This search fixes the biaxial strain in the (001) plane for which SrTe (rock salt) reaches a volume per atom of 38.298 Å³, give or take 0.100 Å³. Calculations: r2SCAN, VASP 6.6.1. The setup allows runs at -1.6, -0.8, 0, +0.8 and +1.6 % and at no other settings.

First run at 0 %: 37.774 Å³. So far the value is too low, and stretching a crystal usually gives it more volume. This points to +0.8 % as the next setting. It gives 38.297 Å³. The result falls within the tolerance, and the search ends.